This section looks for the thickness of a film with (110) faces at which LiH (rock salt) has an ionisation energy of 4.489 eV. A deviation of 0.020 eV is allowed. The calculations use rSCAN in GPAW 26.7.0. The atomic positions and cells were relaxed with PBEsol beforehand. The set of possible settings is 4.2, 7, 9.8 and 12.6 Å, and no others can be run.

I started at 7 Å. This gives 4.393 eV. The first result is too low. It is not yet clear which way to go. To find out, a run at 12.6 Å follows. It gives 4.539 eV. The target lies between the results at 7 Å and 12.6 Å. So the next run is at 9.8 Å, between them. It gives 4.486 eV. This result is within the tolerance of the target. The search ends here.